# Biaxial strain in the (010) plane and the volume per atom of ZrHf2TiO8 (Cm)

The task is to locate the biaxial strain in the (010) plane for which the volume per atom of ZrHf2TiO8 (Cm) equals 13.096 Å³, with a tolerance of 0.030 Å³. All runs use PBEsol in VASP. Runs can be carried out at -3, -2, -1 and 0 %, and at no other settings.

Starting at -3 %, the calculation returns 12.771 Å³. As the result is too low and stretching a crystal usually gives it more volume, the search moves to -1 %. That run gives 13.117 Å³. That value is acceptable, and the search is complete. Between the runs, interpolation gives about -1.12 % as the setting for exactly 13.096 Å³.